Among 13 crystals that contain lithium, one was sought with a Drude plasma energy of 9.354 eV, within 0.200 eV. The PBEsol calculations, run in the unnamed plane-wave code, took one candidate at a time. Below are the candidates together with their Fermi velocity, as found in earlier calculations.

```
candidate   structure  mean Fermi velocity (×10⁵ m/s)
LiPd          WC type                            7.46
LiAl3      Cu3Au type                           11.50
LiPt          WC type                            8.70
LiAg          WC type                            9.80
Li2TiAl       Heusler                            3.38
Li3Si      Cu3Au type                            6.46
LiTiSe2         P-3m1                            3.51
LiAg         I4_1/amd                            8.88
LiCd            Fd-3m                           10.37
BaLi        CsCl type                            3.96
LiZn            Fd-3m                           10.16
CaLi        CsCl type                            5.38
LiGa2        fluorite                           12.02
```

The choice of candidates drew on a pattern seen earlier in crystals that contain lithium: where the Fermi velocity was higher, the Drude plasma energy was mostly higher as well.

The calculation for LiAg (I4_1/amd), the first candidate, gave 6.834 eV.

Too low, and the search moved to a higher Fermi velocity, choosing LiGa2 (12.02 ×10⁵ m/s), which gave 9.363 eV.

The match was close enough to 9.354 eV, and the search among the crystals ended with this one.